The elastic constant C12 should be 122 GPa, within 3 GPa. Candidates: 14 crystals that contain cadmium, calculated in turn with MACE-MPA-0 in MACE 0.3.16. The candidates and their formation energies, as found in earlier calculations, are as follows.

```
candidate,structure,formation energy (eV/atom)
CdHgC2O6,R-3,-1.314
Ca3Cd8,Im-3m,-0.239
HfCd2SnO6,P4/m,-2.029
HfCdB2O6,R-3,-2.692
Zn4CdSeS4,R3m,-0.741
MgCd4O5,R-3m,-1.459
Cd7Se5S2,R-3m,-0.488
MgZn2CdO4,R3m,-1.724
MgZn2CdSe4,P3m1,-0.818
MgCdSn2O6,R3,-1.912
Zn2Cd2HgS5,R3m,-0.578
TaCd2BiO6,R-3,-1.868
Zn5CdSeS5,P3m1,-0.754
CdCN2,R-3m,-0.011
```

Earlier results for crystals that contain cadmium show that those with a higher formation energy mostly have a lower elastic constant C12. This guides the choice of the next candidate.

Starting with HfCd2SnO6: 126 GPa.

To bring the value down, MgCdSn2O6 is chosen for its higher formation energy (-1.912 eV/atom). Result: 121 GPa.

This crystal meets the target within the tolerance. The search stops here.